Searching over pressure for a target maximum zone-centre phonon frequency without LO shift in GaCuSe2 (I-42d)

For GaCuSe2 (I-42d), we look for the pressure that gives a maximum zone-centre phonon frequency without LO shift of 247 cm⁻¹ (within 1 cm⁻¹). Calculations with PBE in the unnamed code will tell us. We can only run the calculation at a fixed set of settings. These are 0, 1, 2, 3 and 4 GPa.

Run one, at 0 GPa, gives 230 cm⁻¹. The first run sat at the edge of the available settings. Its result was too low, so every remaining candidate lies on one side. We try 2 GPa and get 241 cm⁻¹.

A linear estimate gives about 3.1 GPa. We pick 3 GPa, the closest available setting. The run gives 247 cm⁻¹. This is close enough to the target of 247 cm⁻¹. We stop here.